### Ga4SbAs2P (P-42m): adjusting the share of Ga replaced by Al to reach a set density

Suppose we need Ga4SbAs2P (P-42m) with a density of 3.85 g/cm³, within 0.07 g/cm³. Which share of Ga replaced by Al achieves this? Calculations with PET-OMat-S in UPET 0.3.1 will tell. Calculations are available only at the following settings: 0, 25, 50, 75 and 100 %.

A first calculation at 25 % returns 4.56 g/cm³.

This is too high. With one point we cannot tell which way to go, so a second run is made at 0 %. It gives 4.92 g/cm³.

A straight line through the last two runs reaches the target at about 74 %. The nearest available setting is 75 %, which gives 3.85 g/cm³.

With this result inside the tolerance, the search ends after three runs.